## Which of the crystals of four elements meets a target elastic constant C11

Which of 10 crystals of four elements has an elastic constant C11 of 129.61 GPa, within 10.00 GPa? The elastic constant C11 is calculated with MACE-MPA-0 in MACE, one candidate at a time.

Earlier calculations already give the mean nearest-neighbour distance of each candidate:

| candidate | structure | mean nearest-neighbour distance (Å) |
|---|---|---|
| ScInB4N6 | P3m1 | 1.64 |
| SrHf2PbO6 | Fm-3m | 2.25 |
| ZrZn4Sb2P2 | P4/mmm | 2.55 |
| CaNbAsO6 | P312 | 1.95 |
| Ba2CeSnO6 | P4/mmm | 2.30 |
| Sc2Zn4FeGe2 | I4/mmm | 2.59 |
| GaIn2SbAs2 | P-3m1 | 2.82 |
| AlGa2In3Sb6 | P3m1 | 2.74 |
| ZrTiMoN3 | I4mm | 2.11 |
| FeMoBiP | P3m1 | 2.46 |

In earlier results for crystals of four elements, a lower elastic constant C11 mostly came with a larger mean nearest-neighbour distance, so the mean nearest-neighbour distance serves as a guide.

First up is CaNbAsO6, which gives 227.79 GPa.

That is too high, so a crystal with a larger mean nearest-neighbour distance is next: SrHf2PbO6, whose mean nearest-neighbour distance is 2.25 Å. It gives 325.80 GPa.

The result for SrHf2PbO6 moved away from the target, against the rule of thumb, so mean nearest-neighbour distance is not all that counts. The search goes on. To bring the result down, a crystal with a larger mean nearest-neighbour distance is chosen, namely GaIn2SbAs2 at 2.82 Å, and it yields 81.90 GPa.

By a straight line through the two latest points, the target corresponds to a mean nearest-neighbour distance of about 2.71 Å. We pick AlGa2In3Sb6, at 2.74 Å, and get 77.32 GPa.

Contrary to the rule of thumb, AlGa2In3Sb6 moved the result away from the target. Other factors besides mean nearest-neighbour distance are at work, so the search continues. Since the value falls short, we turn to Sc2Zn4FeGe2, with a smaller mean nearest-neighbour distance of 2.59 Å. The result is 136.28 GPa.

This crystal fits the target, and the search ends here.